Among 13 crystals of space group C2, I searched for one with a minimum direct gap within 0.200 eV of 2.139 eV, calculating the candidates one at a time with PBE0@PBE in GPAW. I had relaxed the crystal structures with PBE before these calculations.

For all candidates, the mean atomic mass was known beforehand. It is listed here.

| candidate | mean atomic mass (u) |
|---|---|
| Bi2AsPO8 | 54.3 |
| Ag6TeSI2 | 106.1 |
| Ge2CO6 | 28.1 |
| Si2CO6 | 18.2 |
| In2AsPO8 | 38.6 |
| Mg2SiSnN4 | 31.4 |
| Si2SnO6 | 30.1 |
| Sn2CO6 | 38.4 |
| Sb2AsPO8 | 39.8 |
| GaTlTeSe | 120.2 |
| Mg2Se3C2O3 | 35.8 |
| Na4ZrCO6 | 24.3 |
| K2Hg3Ge2S8 | 72.1 |

For crystals of space group C2, earlier results indicate that a higher mean atomic mass mostly goes with a smaller value of minimum direct gap, and I chose the candidates with this in mind.

A first run for Mg2Se3C2O3 gives 4.269 eV. The result lies above the target, so the next candidate was K2Hg3Ge2S8, with a higher mean atomic mass of 72.1 u. Its result is 3.723 eV. Since the result is too high, the next candidate has a higher mean atomic mass. I chose Ag6TeSI2 (106.1 u), which gives 2.046 eV. I therefore take this crystal as the answer to the search, after three runs in total.